### Pressure required for a target volume per atom of Nb6P5C (P2/m)

The pressure is sought at which Nb6P5C (P2/m) has a volume per atom of 14.59 Å³ within 0.06 Å³. Each run is a CHGNet 0.3.0 calculation in the chgnet package. Runs can be performed at 0, 3, 6 and 9 GPa and at no other setting.

First run: 0 GPa, with 15.73 Å³. Because pressure lowers the volume per atom, a value that is too high calls for a move to 6 GPa. That setting gives 14.99 Å³. A straight line through the last two runs reaches the target at about 9.2 GPa. The nearest available setting, 9 GPa, gives 14.60 Å³. This meets the target within the tolerance, and no further runs are needed.

The following table collects each run described, in chronological order.

| pressure (GPa) | volume per atom (Å³) |
|---|---|
| 0 | 15.73 |
| 6 | 14.99 |
| 9 | 14.60 |